# Screening crystals that contain magnesium for a target value of the mean nearest-neighbour distance

Among 11 crystals that contain magnesium, one is sought whose mean nearest-neighbour distance equals 2.1484 Å within 0.0100 Å. The candidates are calculated one after the other with SevenNet-l3i5 in SevenNet.

Already known for all candidates is the mean atomic mass, listed in the table below.

```
candidate   structure  mean atomic mass (u)
MgHfO3            R3c                 50.16
Mg4Zn2CdO7       C2/m                 32.31
MgZnSi2O6          Cm                 24.18
Mg3ZnO4            Cm                 25.29
MgZn2CdO4        P2/m                 41.43
MgZn4O5          R-3m                 36.58
MgGa3Ni4         R-3m                 58.53
Mg4VO5           I4/m                 22.82
Mg2SnO3          Immm                 35.89
Mg3Al2O6          R3m                 20.26
YMg2TaO6       P4/mmm                 41.45
```

Earlier results for crystals that contain magnesium show that those with a higher mean atomic mass mostly have a larger mean nearest-neighbour distance. This guides the choice of candidates. The first candidate is MgZn2CdO4, whose mean nearest-neighbour distance comes out as 2.1809 Å. The value is too high. Taking MgZn4O5 next, whose mean atomic mass is 36.58 u and thus lower, gives 2.1549 Å. This lies within the tolerance, and the crystal is accordingly the one sought.